This search looks among 10 crystals that contain calcium for a band gap of 3.93 eV, within 0.10 eV, calculating one candidate at a time with LDA in FLEUR. All calculations start from structures relaxed with HSE06. For every candidate, the mean atomic mass is known in advance:

| candidate | mean atomic mass (u) |
|---|---|
| CaHfN2 (P4/nmm) | 62 |
| CaSiO3 (cubic perovskite) | 23 |
| SrCa2PN (P4/mmm) | 43 |
| CaO (rock salt) | 28 |
| BaCaInRuO6 (F-43m) | 49 |
| BaCaAlRuO6 (F-43m) | 40 |
| Ca2GeO4 (I4/mmm) | 31 |
| Ca3SiO (Imma) | 33 |
| SrCa2AsN (P4/mmm) | 51 |
| CaTiO3 (I4/mcm) | 27 |

The choice is guided by earlier results for crystals that contain calcium: those with a higher mean atomic mass mostly have a smaller band gap.

The first candidate is SrCa2AsN, with a band gap of 0.21 eV. CaSiO3 follows, as its mean atomic mass of 23 u is lower and the last result was too low. The result is 3.90 eV. This is within the tolerance of the target, so this crystal is the one sought.